It is to be found which of 14 crystals of space group I-4m2 reaches a formation energy of −0.64 eV/atom to within 0.10 eV/atom. For this, PBE calculations in Quantum ESPRESSO are run on one candidate at a time.

Below, the candidates are listed together with their volume per atom, known from earlier calculations.

| candidate | volume per atom (Å³) |
|---|---|
| LaScAs2O8 | 13.9 |
| NbAl2Ni | 14.8 |
| Cd2HgTe2Se | 34.3 |
| TiAl2Ir | 14.9 |
| GeBiSbS4 | 24.4 |
| HfWO4 | 12.8 |
| YAl2Ga4SbN8 | 13.1 |
| HfSi2GeO8 | 10.4 |
| Zn5TeSe2S2 | 23.2 |
| Al3As2P | 22.6 |
| TiWO4 | 11.2 |
| KScF4 | 17.6 |
| ZrTiSi2O8 | 10.6 |
| TiSnSe4 | 28.7 |

The selection is guided by a trend seen in earlier results for crystals of space group I-4m2: where the volume per atom is larger, the formation energy is mostly higher as well.

A first calculation was made for Cd2HgTe2Se, giving −0.39 eV/atom. The last result lies above the target, which points to a crystal with a smaller volume per atom. TiSnSe4, at 28.7 Å³, produces −0.51 eV/atom. A linear estimate from the last two results places the target near a volume per atom of 22.6 Å³. The closest remaining candidate is Al3As2P, at 22.6 Å³, for which −0.53 eV/atom was obtained. Since the result was too high, TiAl2Ir was chosen next for its smaller volume per atom of 14.9 Å³. A value of −0.65 eV/atom was obtained. With this result, the crystal sought is identified, and the search is stopped.